The search is for one of 10 crystals of space group Cc that contain phosphorus with a band gap of 1.376 eV, give or take 0.040 eV. Each candidate is calculated in turn with r2SCAN in VASP 6.6.1. Previous calculations provide a starting point: the mean nearest-neighbour distance of each candidate, shown here.

```
candidate  mean nearest-neighbour distance (Å)
ZnSnSbP                                  2.486
ZnSnAsP                                  2.436
Nb2AsP                                   2.557
LiPSe2                                   2.380
Al3GaP4                                  2.367
Ga3As2P                                  2.393
Al3BP4                                   2.174
GaIn2AsP2                                2.447
Ga2InAsP2                                2.413
Si5GeP8                                  2.235
```

Earlier results for crystals of space group Cc that contain phosphorus offer a useful guide: those with a larger mean nearest-neighbour distance mostly have a smaller band gap.

Our first calculation, for ZnSnSbP, gives 0.529 eV. The value lies below the target. A crystal with a smaller mean nearest-neighbour distance should help, so Al3GaP4 (2.367 Å) is next, giving 1.916 eV. A straight line through the last two results puts the target at a mean nearest-neighbour distance of about 2.413 Å. Of the crystals left, Ga2InAsP2 comes closest, at 2.413 Å, and it gives 1.330 eV. Drawing a straight line through the last two points suggests a mean nearest-neighbour distance of roughly 2.409 Å. The nearest remaining candidate is Ga3As2P (2.393 Å), which gives 1.393 eV. With this result, the search is over: this is the crystal we wanted, found after four runs.